### Finding a crystal with a set band gap among crystals of space group P3m1 that contain arsenic

Goal: find, among 9 crystals of space group P3m1 that contain arsenic, a crystal whose band gap is 1.12 eV give or take 0.07 eV. Method: HSE06+D3(BJ), code: VASP, one crystal per run. The crystal structures were relaxed beforehand with PBEsol, not with the method used for these values. The candidates and their known mean atomic mass are listed in the table below.

| candidate | mean atomic mass (u) |
|---|---|
| AlGa5As6 | 68.8 |
| Ga2AsP | 61.3 |
| AlB2Sb2As | 61.2 |
| GaInAs2 | 83.6 |
| BaSrZnAs2 | 88.0 |
| Ga2SbAs | 84.0 |
| AlIn2SbAs2 | 88.0 |
| Al2Ga3InAs6 | 69.0 |
| Al2GaAsP2 | 43.4 |

Earlier results for crystals of space group P3m1 that contain arsenic show that those with a higher mean atomic mass mostly have a smaller band gap. We use this to guide the choice among the candidates.

1. First up is BaSrZnAs2, with a result of 0.00 eV.
2. Since we fell short, we look for a lower mean atomic mass. Ga2AsP, at 61.3 u, gives 1.70 eV.
3. From the two latest results, a straight line gives a mean atomic mass of roughly 70.4 u. Among those left, Al2Ga3InAs6 is nearest with 69.0 u, and its result is 1.11 eV.

That is within the tolerance, so this is the crystal we were looking for.